There are 11 bismuth-doped crystals to choose from. We want a substitution energy of 0.9 eV, with a tolerance of 0.2 eV. The unnamed code computes one candidate at a time with r2SCAN.

The distances to the site's neighbours below are taken from earlier calculations, one per candidate.

| candidate | crystal structure | defect | mean distance to neighbours (Å) |
|---|---|---|---|
| Sr3SnO | Pm-3m | Bi-doped, cell of 35 atoms | 3.6793 |
| Si3Ge6Sn | R3m | Bi-doped, cell of 30 atoms | 2.7293 |
| ZnGeAs2 | I-42d | Bi-doped, cell of 32 atoms | 2.7470 |
| Ti2Sn | P6_3/mmc | Bi-doped, cell of 36 atoms | 2.9621 |
| CaRu4Sn6 | I-42m | Bi-doped, cell of 33 atoms | 2.7085 |
| ZnSnAs2 | I-42d | Bi-doped, cell of 32 atoms | 2.7820 |
| SrCaTi2O6 | I-42m | Bi-doped, cell of 40 atoms | 2.5571 |
| WMoSi4C6 | P3m1 | Bi-doped, cell of 48 atoms | 2.2058 |
| TaAs | I4_1md | Bi-doped, cell of 36 atoms | 2.7535 |
| Mg4TeS3 | Pm | Bi-doped, cell of 32 atoms | 2.8394 |
| Ga2Se3 | Cc | Bi-doped, cell of 50 atoms | 2.7054 |

For bismuth-doped crystals, distances to the site's neighbours and substitution energies mostly move in opposite directions in earlier results. So a larger distance to the site's neighbours points to a lower substitution energy. The choice follows this rule.

We start with Bi-doped Mg4TeS3. The result is 2.7 eV. The result lies above the target. So we move to a larger distance to the site's neighbours. Bi-doped Ti2Sn, with 2.9621 Å, gives 0.9 eV. This crystal fits. The search is complete after two runs.